To find the pressure at which ZnGeSn2O4 (Cm) has a density of 6.4 g/cm³ (within 0.1 g/cm³), calculations were run with rev-vdW-DF2 using VASP. The data set contains runs for 0, 2, 4 and 8 GPa, and for no other settings.

The search starts at 2 GPa, where the result is 6.2 g/cm³. We know that pressure raises the density. With the value so far too low, the next run is placed at 4 GPa. It gives 6.4 g/cm³. This is within the tolerance, and the search ends after two runs.